The search covers 9 crystals that contain oxygen for a density of 5.148 g/cm³, within 0.200 g/cm³. Each candidate is run separately with r2SCAN in VASP 6.6.1.

The table gives the known mean atomic mass for every candidate.

```
candidate,structure,mean atomic mass (u)
ZrSi3O8,Fmm2,25.3
InCuSiO4,I2_12_12_1,38.6
NbSiO4,P2,30.8
TaBiO4,I4_1/amd,75.7
Zr2GeO6,C222,39.0
Zr2Si3O10,Imm2,28.4
LaYAl2O6,P-3m1,37.8
TiSi3O8,Pmmm,21.7
Ba2ScHfO6,Fm-3m,59.4
```

For crystals that contain oxygen, earlier results suggest that the density is mostly higher where the mean atomic mass is higher, so the choice follows the mean atomic mass.

First candidate: TaBiO4, with a density of 7.962 g/cm³.

The result is too high. Next comes Ba2ScHfO6, whose mean atomic mass is lower (59.4 u). It gives 6.759 g/cm³.

From the last two results, a straight line points to a mean atomic mass near 37.6 u. LaYAl2O6 is nearest among those left, with 37.8 u, and gives 4.978 g/cm³.

With this result the search has found its crystal, after three runs.